## Band gap of La2ScAlO6 (I4/m) as a function of strain along [100] under uniaxial stress

To find the strain along [100] under uniaxial stress that gives La2ScAlO6 (I4/m) a band gap of 3.409 eV (within 0.008 eV), we ran a series of PBE calculations in CP2K. Before these calculations, all structures had been relaxed with PBEsol. Keep in mind that the calculations are available at -2, -1, 0, +1 and +2 % and at no other settings.

A first calculation at 0 % returns 3.432 eV.

That is too high, and a single run does not tell us which way to move. A second run at −1 % gives 3.393 eV.

Neither −1 % nor 0 % gives a result within the tolerance, although the target of 3.409 eV falls between them and no setting lies in between. The nearer one is −1 %, with 3.393 eV. Linear interpolation suggests the target would be reached at about −0.6 %.